Task: find the isotropic strain at which ZnS (zinc blende) has a band gap of 1.71 eV, within 0.02 eV. The runs use PBEsol in the unnamed code. We can run the calculation at -3, -2.5, -2, -1.5, -1, -0.5, 0, +0.5, +1, +1.5, +2, +2.5 and +3 % only.

The calculation at 0 % comes first. It gives 2.09 eV. The value is above the target. The direction is not yet known. A second run at +1 % gives 1.96 eV. From the last two runs, a straight line puts the target at about +2.92 %. The nearest setting is +3 %. There we get 1.71 eV. That is close enough. The search took three runs.